At which pressure does the volume per atom of MnB2 (P6/mmm) reach 7.029 Å³, within 0.030 Å³? We answer this with PET-OMat-S calculations in UPET 0.3.1. For this question, the workflow performs runs at 0, 5, 10, 15 and 20 GPa and at no intermediate setting.

At 0 GPa, the first calculation yields 7.545 Å³.

Because pressure lowers the volume per atom, a result that is too high points to 5 GPa as the next setting. That run gives 7.341 Å³.

The result moves toward the target but falls short, so we continue to 10 GPa and obtain 7.183 Å³.

A straight line through the last two runs reaches the target at about 14.9 GPa. The nearest available setting is 15 GPa, which gives 7.040 Å³.

The target of 7.029 Å³ is met within the tolerance, so no further run is needed.